The task is to find the pressure at which the lattice parameter a of BaHfAl2O6 (P4/mmm) reaches 3.7478 Å, within 0.0020 Å. This is answered by calculations with CHGNet 0.3.0 in the chgnet package. Runs are possible at 0, 2.5, 5 and 7.5 GPa, and at no intermediate or other setting.

At 0 GPa, the first calculation yields 3.7789 Å. The result so far is too high, and since pressure usually shortens the lattice parameters, the setting 2.5 GPa is the appropriate next step. It gives 3.7640 Å. A linear estimate from the last two results places the target at about 5.2 GPa. The closest setting available, 5 GPa, gives 3.7491 Å. The target is thus met within the tolerance, and the search concludes after three runs.

A complete list of the runs, given in the order in which they were performed, is provided in the table below.

| pressure (GPa) | a (Å) |
|---|---|
| 0 | 3.7789 |
| 2.5 | 3.7640 |
| 5 | 3.7491 |